Crystals that contain phosphorus: selection by formation energy

Among 11 crystals that contain phosphorus, one is sought whose formation energy equals -0.095 eV/atom within 0.020 eV/atom. Each candidate is calculated in turn with WC in SIESTA 5.4.2.

The mean atomic mass of each candidate is already known and is listed in the table below.

| candidate | mean atomic mass (u) |
|---|---|
| LiCu4Bi2P (P4/mmm) | 88.76 |
| Al2GaAsP2 (Imm2) | 43.43 |
| In2SbP (P3m1) | 95.59 |
| TaPO5 (P4/nmm) | 41.70 |
| Al5InAs5P (Cm) | 54.61 |
| Al4In2As3P3 (Cm) | 54.60 |
| Ca2LaPC (P4mm) | 52.41 |
| GaIn4AsP4 (R3m) | 72.78 |
| Al3Ga2As4P (Imm2) | 55.11 |
| Al2GaAsP2 (P3m1) | 43.43 |
| BP (R-3m) | 20.89 |

The choice is guided by earlier results for crystals that contain phosphorus, in which a higher mean atomic mass was mostly accompanied by a higher formation energy.

1. The search begins with TaPO5, and the calculation gives -2.596 eV/atom.
2. The value falls short of the target. The next choice is LiCu4Bi2P, which has a higher mean atomic mass of 88.76 u, and the calculation gives 0.112 eV/atom.
3. Since the result is above the target, a crystal with a lower mean atomic mass is chosen next. This is GaIn4AsP4, whose mean atomic mass is 72.78 u, and its result is -0.212 eV/atom.

The search ended without a match. Judging from the results so far and the rule that guided the search, the sought crystal should have a mean atomic mass between 72.78 u and 88.76 u, but none of the untried candidates falls in that range. The closest result, -0.212 eV/atom, belonged to GaIn4AsP4.